Using MACE 0.3.16 with MACE-MPA-0, we screen 13 crystals of space group P2/c one by one for a maximum zone-centre phonon frequency without LO shift of 776.0 cm⁻¹ within 20.0 cm⁻¹. Each candidate's mean nearest-neighbour distance, taken from earlier calculations, is listed in the table.

| candidate | mean nearest-neighbour distance (Å) |
|---|---|
| TiNiSi4 | 2.3571 |
| HfWSi4 | 2.5604 |
| ZrGeO4 | 1.9317 |
| LiAuTe4 | 2.7354 |
| CaMgZnN2 | 2.1816 |
| ZrNiSi4 | 2.3024 |
| YNbO4 | 1.9945 |
| ZnTeO4 | 1.9443 |
| HfNiSi4 | 2.3233 |
| VWO4 | 1.9925 |
| TiVSi4 | 2.4906 |
| ZnOsO4 | 1.9117 |
| HfTaSi4 | 2.5981 |

Guided by earlier results, in which crystals of space group P2/c with a larger mean nearest-neighbour distance mostly show a lower maximum zone-centre phonon frequency without LO shift, the search proceeds accordingly.

The calculation begins with HfTaSi4 and yields 340.4 cm⁻¹. Since the value lies below the target, we turn to ZrGeO4, whose mean nearest-neighbour distance is smaller at 1.9317 Å. It gives 776.9 cm⁻¹. This crystal fulfils the requirement, and the search is complete after two runs.